The task is to find which of 12 films that contain oxygen has an ionisation energy of 4.30 eV, to within 0.10 eV. We work through the candidates one by one. The calculations use r2SCAN+rVV10 in the unnamed code. Below is the mean nearest-neighbour distance of each candidate. These numbers are from earlier calculations.

```
candidate,crystal structure,film,mean nearest-neighbour distance (Å)
InGaZnO4(11-20),R3m,5.0 Å,1.93
MgVO3(010),Cmcm,15.2 Å,1.82
Ca4P2O(100),I4/mmm,4.5 Å,2.53
NbNiO4(001),P2/c,9.9 Å,1.86
Mg2ZnHgO4(010),Amm2,15.9 Å,1.97
MgSiO3(110),Cmcm,10.3 Å,1.80
Ba3Lu2O6(101),I4/mmm,8.4 Å,2.24
KLaTiO4(100),P4/nmm,9.5 Å,2.10
LaZnPO(100),P4/nmm,12.0 Å,2.35
SrNiO3(10-10),P6_3mc,18.5 Å,2.01
BaMoO4(001),I4_1/a,6.3 Å,1.92
NiAsO4(110),I4_1md,13.2 Å,1.80
```

Among films that contain oxygen, a larger mean nearest-neighbour distance mostly goes with a lower ionisation energy. This is known from earlier results. It guided my choice.

The search begins with MgSiO3(110). Its ionisation energy is 6.30 eV. This is too high. So we pick a crystal with a larger mean nearest-neighbour distance: KLaTiO4(100), with 2.10 Å. It gives 4.69 eV. The last two results give a linear estimate of about 2.17 Å for the mean nearest-neighbour distance. Among those left, Ba3Lu2O6(101) is nearest, at 2.24 Å. It gives 4.26 eV. This is within the tolerance. So this crystal is the one, found after three runs.